**Finding the biaxial strain in the (001) plane that gives CaCl2 (fluorite) a chosen density**

The question here is at which biaxial strain in the (001) plane the density of CaCl2 (fluorite) comes to 2.358 g/cm³, to within 0.008 g/cm³. Calculations with PBE+D4 in CP2K are used to find it. Calculations can be run only at the settings 0, +1, +2 and +3 %.

We start with 0 % and obtain 2.453 g/cm³.

The result is too high. Physics helps with the next choice here: stretching a crystal usually lowers its density. Following this, we move to +1 %, which gives 2.413 g/cm³.

If we draw a straight line through the last two results, it meets the target near +2.4 %. We therefore run at +2 %, the closest available setting, and obtain 2.374 g/cm³.

The direction was right, but the target is not yet reached. Going on to +3 %, we obtain 2.334 g/cm³.

The search ends without a matching setting. The settings +2 % and +3 % are neighbours, and the target of 2.358 g/cm³ lies between their results, but neither result falls within the tolerance. The closer of the two is +2 %, with 2.374 g/cm³. A straight line between the two results would reach the target at about +2.4 %.